### Which share of Ac replaced by La gives the wanted mean nearest-neighbour distance for Ac (fcc)

I looked for the share of Ac replaced by La at which Ac (fcc) has a mean nearest-neighbour distance of 3.7486 Å, within 0.0100 Å. The runs used r2SCAN in VASP. We can only run it at 0, 25, 50, 75 and 100 %.

I began with a run at 75 %. It came out at 3.8141 Å.

That is too high. One run doesn't tell which way to go, so I ran a second one at 50 %. It gave 3.8540 Å.

That step made it worse. I tried 100 % on the opposite side. The result was 3.7482 Å.

This lies within the tolerance of the target. The search took three runs.